We look for the strain along [111] under uniaxial stress that brings the maximum zone-centre phonon frequency without LO shift of AlCo (CsCl type) to 249.12 cm⁻¹ (tolerance 0.50 cm⁻¹), calculating with SevenNet-0 in SevenNet 0.13.0. The calculations can be run at 0, +1.5, +3 and +4.5 % and at no other settings.

A first run at 0 % yields 247.18 cm⁻¹. Since the first run already sat at the end of the range and fell short of the target, only settings on one side are left. Next is +3 %: 252.49 cm⁻¹.

A straight line through the last two runs reaches the target at about +1.1 %. The nearest available setting is +1.5 %, which gives 249.29 cm⁻¹. This matches the target of 249.12 cm⁻¹ within tolerance. The search stops after three runs.